Matching a specified volume per atom among crystals of space group I4/mmm that contain arsenic

Target: volume per atom of 19.10 Å³, tolerance 0.30 Å³. Candidates: 10 crystals of space group I4/mmm that contain arsenic. Method: PBE. Program: VASP. Calculations are made one candidate at a time. The mean atomic mass of each candidate is already known and is listed below.

| candidate | mean atomic mass (u) |
|---|---|
| Sc2GaSbAs2 | 72 |
| AsSe2 | 78 |
| Si2As | 44 |
| HoNb2As3 | 96 |
| GaAs2 | 73 |
| As3F | 61 |
| KAs3 | 66 |
| AuAs3 | 105 |
| AlAs3 | 63 |
| Li2GeAs2 | 47 |

Among crystals of space group I4/mmm that contain arsenic, a higher mean atomic mass has mostly gone with a larger volume per atom in earlier results. The next candidate is chosen on this basis.

1. The first candidate is GaAs2. Its volume per atom is 24.09 Å³.
2. The value is too high. Li2GeAs2, with its lower mean atomic mass of 47 u, is calculated next and yields 18.53 Å³.
3. The value is too low. As3F, with its higher mean atomic mass of 61 u, is calculated next and yields 16.46 Å³.
4. The result for As3F moved away from the target, contrary to the rule of thumb. Mean atomic mass therefore does not determine the outcome alone. The search continues. Since the value falls short of the target, the search moves to a higher mean atomic mass. Sc2GaSbAs2, at 72 u, gives 25.71 Å³.
5. Assuming a linear relation between the last two points gives 64 u. The remaining candidate closest to this in mean atomic mass is AlAs3 (63 u). Its value is 18.89 Å³.

This is the crystal that was looked for. No further candidates are examined.